This search finds the pressure that gives TiNb4CN4 (R3m) a lattice parameter c of 38.1574 Å, within 0.0200 Å. Each run is an r2SCAN calculation in the unnamed plane-wave code. Only the settings 0, 2.5, 5 and 7.5 GPa can be computed.

A first calculation at 0 GPa returns 38.3511 Å. The current value is too high, and pressure usually shortens the lattice parameters. This points to 5 GPa as the next setting. It gives 38.1509 Å.

This matches the target within the tolerance. The search ends here, after two runs. An interpolation between runs puts the setting for exactly 38.1574 Å near 4.84 GPa.